Screening crystals of three elements for a target electronic permittivity

Among 12 crystals of three elements, I look for one with an electronic permittivity of 2.868, within 0.080, calculating one candidate at a time with r2SCAN in the unnamed plane-wave code. Earlier calculations give the minimum direct gap for each candidate, listed below.

```
candidate	structure	minimum direct gap (eV)
NaYO2	R-3m	5.164
K4ZnP2	R-3m	1.403
Al3GaO6	R-3	5.807
LiAlO2	R-3m	7.599
Mg3ZnS4	P-43m	3.578
LuGaO3	R-3c	4.657
MgTiO3	R3c	4.059
Al2AsP	P-4m2	1.818
K2Na3Br5	I4/mmm	4.803
LaAlO3	R-3c	4.440
MgCd3S4	I-42m	2.120
YScO3	Cm	4.387
```

Earlier results for crystals of three elements show that those with a larger minimum direct gap mostly have a lower electronic permittivity, and I use that to guide the choice.

The first candidate is YScO3, with an electronic permittivity of 4.047. That is too high, so I take a crystal with a larger minimum direct gap next: Al3GaO6, whose minimum direct gap is 5.807 eV. It gives 3.155. Too high, so I move to a larger minimum direct gap. LiAlO2 has 7.599 eV and comes out at 2.909. It falls within the tolerance, so this crystal is the one, found after three runs.